### Selecting crystals of space group Im-3 by formation energy

Target: a formation energy of -0.177 eV/atom (within 0.020 eV/atom) among 15 crystals of space group Im-3. Candidates are calculated one at a time with PET-OMat-S using UPET. Earlier calculations provide the mean nearest-neighbour distance for all candidates, as shown here.

| candidate | mean nearest-neighbour distance (Å) |
|---|---|
| CoSb3 | 2.5405 |
| LaFe4P12 | 2.2939 |
| NiSb3 | 2.5867 |
| LaRu4Sb12 | 2.6893 |
| CaFe4Sb12 | 2.6061 |
| CeRu4Sb12 | 2.6833 |
| TaAl12 | 2.7693 |
| RhSb3 | 2.6423 |
| LuFe4P12 | 2.2771 |
| NbAl12 | 2.7699 |
| Ga12W | 2.7823 |
| FeSb3 | 2.5540 |
| NaFe4Sb12 | 2.6126 |
| CaOs4Sb12 | 2.7052 |
| CaRu4Sb12 | 2.6941 |

In earlier results for crystals of space group Im-3, those whose mean nearest-neighbour distance is larger mostly have a higher formation energy. The selection follows this rule, restricted to crystals of space group Im-3.

1. Starting with NaFe4Sb12, the calculated formation energy is -0.080 eV/atom.
2. Above target, so a smaller mean nearest-neighbour distance is needed. CoSb3, at 2.5405 Å, gives -0.172 eV/atom.

The search stops here, since this crystal meets the target. Total: two runs.